For RbYS2 (R-3m), which biaxial strain in the (0001) plane gives a minimum direct gap of 2.68 eV, to within 0.01 eV? Calculations with PBE, run in FLEUR MaX-R8.1, will tell us. The crystal structures had been relaxed with PBEsol before these calculations were carried out. Calculations are possible at -3, -2, -1 and 0 %, but not at any setting in between.

At 0 %, the first calculation gives 2.93 eV. At the extreme setting the value is too high. With no setting further out to try, the search has to continue on the opposite side, and -1 % is the next candidate. Its result is 2.86 eV. From a straight line through the two most recent points, the target lies near -3.6 %. At -3 %, the nearest available setting, the result is 2.68 eV. That is within the tolerance, so the search finishes after three runs.